Finding the share of O replaced by S that gives CaZnO2 (Pmmn) a target lattice parameter a

We want the lattice parameter a of CaZnO2 (Pmmn) to come to 3.1983 Å, give or take 0.0200 Å, and we look for the share of O replaced by S that does this. Each run is a PBEsol calculation in Quantum ESPRESSO. We can only run the calculation at the following settings: 0, 25, 75 and 100 %.

The first run, at 75 %, gives 3.5549 Å. Since the result is too high and one run gives no direction, we add a run at 25 %. It gives 3.2428 Å. We keep going the same way, to 0 %, and obtain 3.1665 Å. No available setting meets the target. The neighbouring settings 0 % and 25 % bracket 3.1983 Å, yet neither result is within the tolerance. We keep 0 % as the closest, with 3.1665 Å, and note that a straight line between the two results crosses 3.1983 Å at about 10 %.